Among 9 crystals of space group P-6m2, one with an elastic constant C12 of 207.47 GPa within 7.00 GPa is sought. Candidates are calculated one after the other with MACE-MPA-0 using MACE 0.3.16. Earlier calculations provide the mean nearest-neighbour distance for every candidate. These values are collected below.

| candidate | mean nearest-neighbour distance (Å) |
|---|---|
| TaNb3N4 | 2.211 |
| W4MoN5 | 2.167 |
| Hf6AlSiC4 | 2.373 |
| NiAg9 | 2.851 |
| TiTaN2 | 2.186 |
| VCrMo2N4 | 2.090 |
| Y2CrCoO6 | 2.010 |
| AlCo2Ni | 2.481 |
| ZrHfN2 | 2.278 |

Earlier results for crystals of space group P-6m2 show that those with a larger mean nearest-neighbour distance mostly have a lower elastic constant C12. This tendency guides the choice of candidates here.

1. As the first candidate, W4MoN5 is calculated, yielding an elastic constant C12 of 392.05 GPa.
2. To lower the result, a candidate with a larger mean nearest-neighbour distance is selected, namely AlCo2Ni (2.481 Å). It yields 126.94 GPa.
3. A straight line through the last two results places the target at a mean nearest-neighbour distance of about 2.386 Å. Of the remaining candidates, Hf6AlSiC4 comes nearest, with 2.373 Å, and it gives 104.56 GPa.
4. The result for Hf6AlSiC4 moved away from the target, contrary to the rule of thumb, which shows that the mean nearest-neighbour distance is not the only factor. Since the result falls short of the target, the next candidate is chosen with a smaller mean nearest-neighbour distance. This is TiTaN2, with a mean nearest-neighbour distance of 2.186 Å, and its calculation yields 208.45 GPa.

The result matches the target of 207.47 GPa within the tolerance, so this crystal is identified as the one sought.